# MnB2 (R-3m): solving for the share of Mn replaced by W at a given lattice parameter c

Find the share of Mn replaced by W for which the lattice parameter c of MnB2 (R-3m) is 7.1269 Å, to within 0.0300 Å. The lattice parameter c comes from PBEsol calculations in GPAW. The available settings are 0, 50, 75 and 100 %. There are no runs at any other setting.

The first calculation, at 100 %, yields 7.1872 Å. Too high at an extreme setting means the search can only move one way. The next run uses 50 % and returns 6.9024 Å. The results at 50 % and 100 % bracket the target. We try 75 %, which lies between them: 7.0401 Å. So the target of 7.1269 Å is bracketed by the neighbours 75 % and 100 %, yet both fall outside the tolerance. That ends the search with no setting found. 100 % is closest, giving 7.1872 Å. On a straight line between the two, the target would sit at about 90 %.